To find which of 9 crystals of space group R3m that contain nitrogen reaches an elastic constant C44 of 78.0 GPa within 2.0 GPa, the elastic constant C44 is calculated for one candidate after another with PBEsol in the unnamed code. Earlier calculations give the formation energy of each candidate:

```
candidate   formation energy (eV/atom)
InBSbN                          0.0897
InBAsN                         -0.1144
ZnSiN2                         -0.5968
Al3GaInN5                      -0.9136
ZnAlSeN                        -0.6027
Ti2GaN                         -1.3196
Sc2GaIn2N5                     -0.7580
ZrAlCN                         -0.8397
InBPN                          -0.2119
```

The choice follows a trend seen in earlier results for crystals of space group R3m that contain nitrogen: where the formation energy is higher, the elastic constant C44 is mostly lower.

The search starts with Sc2GaIn2N5, which gives 90.5 GPa. This is too high, so the next candidate has a higher formation energy: ZnSiN2, with -0.5968 eV/atom. It gives 77.1 GPa. ZnSiN2 gives 77.1 GPa, which meets the target of 78.0 GPa. The search took two runs.